Among 9 crystals that contain germanium, a crystal with a band gap of 0.7 eV, within 0.1 eV, is sought. Calculations with vdW-DF-C09 in SIESTA 5.4.2 are carried out for one candidate after another. Prior to these calculations, all structures were relaxed with r2SCAN.

For all candidates, the mean atomic mass is known beforehand. The values are listed below.

| candidate | mean atomic mass (u) |
|---|---|
| Si4GeSn3 (Cmm2) | 67.6 |
| Cr2GeO4F2 (Pnma) | 31.0 |
| Zr2HfTiSi4Ge4 (C2) | 67.6 |
| Hf5GeN8 (R-3m) | 76.9 |
| HfSiGe2O8 (C2/m) | 40.0 |
| MgZnSiGeO6 (Cc) | 28.6 |
| NiPtSiGe (Pmn2_1) | 88.6 |
| GeSn3O8 (Immm) | 46.4 |
| ZrHfSi2Ge2 (C2) | 78.5 |

Among crystals that contain germanium, a higher mean atomic mass has mostly been found together with a smaller band gap in earlier results, and the selection was guided accordingly. First, Hf5GeN8 is calculated, giving a band gap of 0.5 eV. The last value lies below the target. Moving to a lower mean atomic mass, Si4GeSn3 (67.6 u) is calculated, and 0.0 eV is obtained. For Si4GeSn3, the value moves away from the target, which shows that the mean atomic mass is not the only factor. The search is continued nonetheless. Since the value is too low, a candidate with a lower mean atomic mass is chosen. GeSn3O8 (46.4 u) gives 0.7 eV. The target 0.7 eV is thereby met, so this crystal was taken as the one looked for.